The question: at which biaxial strain in the (001) plane does the minimum direct gap of Ba2SrTi3O9 (Cm) reach 2.400 eV, within 0.020 eV? Calculations with PBEsol in VASP answer it. Only the settings 0, +0.75, +1.5 and +2.25 % are open to us.

The search starts at +0.75 %, which gives 2.477 eV.
The value lies above the target. One point does not fix the direction. So we try 0 % next, which gives 2.386 eV.
This meets the target within the tolerance. The search took two runs.